## Target formation energy search in crystals of space group P4/mmm

Which of 13 crystals of space group P4/mmm has a formation energy of -0.4032 eV/atom, within 0.0700 eV/atom? The formation energy is calculated with SevenNet-l3i5 in SevenNet 0.13.0, one candidate at a time.

Earlier calculations give the mean nearest-neighbour distance of each candidate:

| candidate | mean nearest-neighbour distance (Å) |
|---|---|
| Sn2TeS | 3.06 |
| ScInP2 | 2.70 |
| TiPbSeO2 | 2.29 |
| InCu6Sn | 2.73 |
| NbVN2 | 2.15 |
| TiPbSO2 | 2.25 |
| Al4Co15 | 2.47 |
| HfNbPb2O6 | 2.23 |
| Zn4Se3S | 2.58 |
| La6ZnSiC2 | 2.78 |
| MnZn2Cu | 2.64 |
| TiPbTeO2 | 2.38 |
| GeSnSe2 | 2.94 |

Earlier results for crystals of space group P4/mmm show that those with a larger mean nearest-neighbour distance mostly have a higher formation energy. This guides the choice.

1. A first calculation, for TiPbSO2, returns -1.7228 eV/atom.
2. Too low. Turning to a larger mean nearest-neighbour distance, the next candidate is La6ZnSiC2 (2.78 Å), which gives -0.2562 eV/atom.
3. Linear estimate: a mean nearest-neighbour distance near 2.73 Å. The closest remaining candidate is InCu6Sn at 2.73 Å, which yields 0.0216 eV/atom.
4. The result for InCu6Sn moved away from the target, against the rule of thumb, so mean nearest-neighbour distance is not all that counts. The search goes on. Since the result exceeds the target, Zn4Se3S follows, with a smaller mean nearest-neighbour distance of 2.58 Å, and yields -0.4240 eV/atom.

This is the crystal that was looked for. It meets -0.4032 eV/atom, and the search needed four runs.